In this exercise, the pressure is varied until the maximum zone-centre phonon frequency without LO shift of HgF2 (fluorite) lies within 1 cm⁻¹ of 253 cm⁻¹. The maximum zone-centre phonon frequency without LO shift is calculated with PBEsol in VASP 6.6.1. Keep in mind that calculations are possible at 0, 1.5, 3 and 6 GPa only.

At 0 GPa, the first run gives 239 cm⁻¹.

Since the starting setting was an extreme one and its result came out too low, the search can only move in one direction. Trying 1.5 GPa gives 246 cm⁻¹.

Drawing a straight line through the last two results gives an estimate of about 3.0 GPa. We run at 3 GPa, the nearest available setting, and get 253 cm⁻¹.

Since this is within the tolerance, no further runs are needed. In total the search took three runs.